### Which of the crystals of space group P4mm that contain oxygen has the wanted density

The density is to be 6.630 g/cm³, within 0.100 g/cm³, for one of 12 crystals of space group P4mm that contain oxygen. Candidates are calculated singly with r2SCAN, using VASP.

Known values of mean atomic mass for the candidates:

| candidate | mean atomic mass (u) |
|---|---|
| Na2TaNbO6 | 41.6 |
| CaZrPb2O6 | 64.2 |
| LaAg2BiSe2O2 | 94.2 |
| CaTi2PbO6 | 43.9 |
| PbZrO3 | 69.3 |
| BaSrPb2O6 | 73.5 |
| Ti2SiPbO6 | 42.7 |
| SrCaHf2O6 | 58.1 |
| SrTi2SnO6 | 39.8 |
| MgCdPb2O4 | 76.9 |
| SrTi2PbO6 | 48.7 |
| MgTiO3 | 24.0 |

We are guided by earlier results for crystals of space group P4mm that contain oxygen: where the mean atomic mass is higher, the density is mostly higher as well. First, CaZrPb2O6: 7.146 g/cm³. The value is too high. Moving to a lower mean atomic mass, SrTi2PbO6 (48.7 u) gives 6.599 g/cm³. The result agrees with the target of 6.630 g/cm³ within the tolerance, so this is the crystal sought.